Which of the crystals that contain aluminium has the wanted formation energy

Goal: find, among 13 crystals that contain aluminium, a crystal whose formation energy is -0.594 eV/atom within 0.040 eV/atom. Calculations use PET-MAD-S 1.6 in UPET 0.3.1, one candidate at a time. Known mean nearest-neighbour distances of the candidates, taken from earlier calculations:

```
candidate    structure  mean nearest-neighbour distance (Å)
Al2CuAgS4          I-4                               2.3047
Al6InSb5As2       Imm2                               2.6117
Zn2AlAg          F-43m                               2.7228
MgAl2Cu           Cmcm                               2.5239
Al5Cu            P-3m1                               2.6944
Al2InP3           Imm2                               2.3936
Al4GaP5            I-4                               2.3682
Al2In3Sb4P         R3m                               2.6707
Al2RhRu        Heusler                               2.5832
Al3Ga2As3P2       Imm2                               2.4144
YAlN2           P4/mmm                               2.2883
Al2GaInN4         P3m1                               1.9319
Al2Ga2Sb3As        R3m                               2.5836
```

Earlier results for crystals that contain aluminium show that those with a larger mean nearest-neighbour distance mostly have a higher formation energy. This guides the choice among the candidates.

First candidate: Al2GaInN4, with a formation energy of -0.942 eV/atom. Below target, so the next pick is YAlN2, whose mean nearest-neighbour distance, 2.2883 Å, is larger. Result: -1.242 eV/atom. Moving on, since the result for YAlN2 went away from the target and does not fit the tendency. The mean nearest-neighbour distance does not settle everything. With the value too low, Al6InSb5As2 comes next for its larger mean nearest-neighbour distance of 2.6117 Å, and it gives -0.319 eV/atom. The linear estimate from the last two results is a mean nearest-neighbour distance of about 2.5153 Å. Of the crystals left, MgAl2Cu, at 2.5239 Å, is nearest, and it gives -0.185 eV/atom. MgAl2Cu moves the value away from the target, contrary to the rule of thumb. The mean nearest-neighbour distance alone does not decide the outcome, so the search continues. With the value too high, Al2CuAgS4 comes next for its smaller mean nearest-neighbour distance of 2.3047 Å, and it gives -0.951 eV/atom. The two most recent results, joined by a straight line, point to a mean nearest-neighbour distance of roughly 2.4069 Å. Al3Ga2As3P2, with 2.4144 Å, is the nearest remaining candidate, and its calculation gave -0.579 eV/atom. Close enough to -0.594 eV/atom. This crystal is the one, found after six runs.